We ask which of 12 crystals of space group Imm2 that contain sulfur has a band gap of 0.902 eV, within 0.060 eV. The band gap is calculated with LDA in GPAW 26.7.0, one candidate at a time. Earlier calculations give the volume per atom of each candidate, as listed in the following table.

```
candidate   volume per atom (Å³)
Ga2S3                      20.59
Na2Bi2Se3S                 24.24
Li2Bi2Se3S                 22.39
Zn2CdS3                    20.08
Zn2HgS3                    20.30
Zn2BeS3                    16.83
ZnCdHgS3                   22.15
Ag2Bi2Se3S                 22.59
Sc2GeTe3S                  25.41
Sc2GeTeS3                  21.18
MgHg2Te2S                  29.35
Pb4Se3S                    32.77
```

Earlier results give a useful pointer here: among crystals of space group Imm2 that contain sulfur, those with a larger volume per atom tend, in most cases, to have a smaller band gap.

1. The first candidate is ZnCdHgS3, and its band gap comes out as 0.566 eV.
2. Since the value is too low, we move to a crystal with a smaller volume per atom, namely Zn2HgS3 at 20.30 Å³. Its result is 0.943 eV.

This crystal is therefore the one being looked for, and the search stops.